Screening crystals of space group P-6m2 that contain silver by shear modulus

Target: a shear modulus of 15 GPa, within 1 GPa. Candidates: 14 crystals of space group P-6m2 that contain silver. I calculate them one by one with PET-MAD-S 1.6, in UPET.

Known formation energies of the candidates, from earlier calculations:

```
candidate   formation energy (eV/atom)
InAg2Sb                           0.04
Sc2AgSnN4                        -0.70
Sc2TiAgN4                        -1.23
Ag2SnBi                           0.20
Li2Ag3Au3                        -0.25
Sc2AgGeN4                        -0.69
InAg2Sn                           0.08
In3Cd2Ag3                         0.00
Sr2Ag2PbAs                       -0.66
Ba2Ag2BiAs                       -0.86
TiAl2Ag                          -0.18
Ba2Ag2SeC                        -0.18
Zn2In3Ag3                         0.03
Sr2Ag2BiAs                       -0.79
```

Earlier results for crystals of space group P-6m2 that contain silver show that those with a higher formation energy mostly have a lower shear modulus. I use this to choose candidates.

I begin with Sc2TiAgN4 and get a shear modulus of 42 GPa. Too high. Moving to a higher formation energy, the next choice is Li2Ag3Au3 (-0.25 eV/atom), which yields 21 GPa. The last two results, joined by a straight line, point to a formation energy of about 0.03 eV/atom. I pick Zn2In3Ag3, at 0.03 eV/atom, and get 15 GPa. This is the crystal I was looking for.